**On the biaxial strain in the (100) plane required for a given volume per atom in BaTi2PbO6 (Pmm2)**

The question addressed here is what biaxial strain in the (100) plane gives BaTi2PbO6 (Pmm2) a volume per atom of 14.13 Å³, allowing a deviation of 0.05 Å³. It is answered by calculations with MACE-MPA-0 in MACE 0.3.16. Runs can be carried out at -3, -1.5, 0, +1.5 and +3 % and at no other settings.

The search begins at 0 %, where the result is 14.03 Å³.

So far the value is too low. It is known that stretching a crystal usually gives it more volume. The search therefore continues with +3 %, and the result is 14.56 Å³.

The results at 0 % and +3 % lie on either side of the target. A calculation at the intermediate setting +1.5 % yields 14.30 Å³.

Neither 0 % nor +1.5 %, the two neighbouring settings whose results enclose 14.13 Å³, comes within the tolerance. The nearer result belongs to 0 % and amounts to 14.03 Å³. A linear estimate between the two points gives about +0.6 % for the target.